# Adjustment of strain along [001] under uniaxial stress to reach a set volume per atom for TaP (I4_1md)

Calculations with LDA in SIESTA 5.4.2 were used to find at which strain along [001] under uniaxial stress the volume per atom of TaP (I4_1md) came to 15.23 Å³, within 0.01 Å³. The available settings were limited to -2, -1, 0, +1 and +2 %, and no runs were made at other values.

The search began at 0 %, where the calculation gave 15.16 Å³.

+2 % was tried next and gave 15.29 Å³. It had been chosen because the value was too low and because stretching a crystal usually gives it more volume.

A linear estimate from the last two runs gave about +1.1 %, and the calculation was therefore made at +1 %, the nearest setting, yielding 15.23 Å³.

With this value inside the tolerance, the search was complete after three runs.